Target: a density of 6.63 g/cm³ for GeSnO4 (Cmmm), to within 0.01 g/cm³, by varying the strain along [010] under uniaxial stress. Calculations were done with PBEsol in GPAW. Calculations can only be run at the following settings: -1.2, 0, +1.2 and +2.4 %.

A first calculation at 0 % yields 6.56 g/cm³.

So far the result is too low, and stretching a crystal usually lowers its density. That points to −1.2 %, which gives 6.62 g/cm³.

Close enough to 6.63 g/cm³, so the search is complete.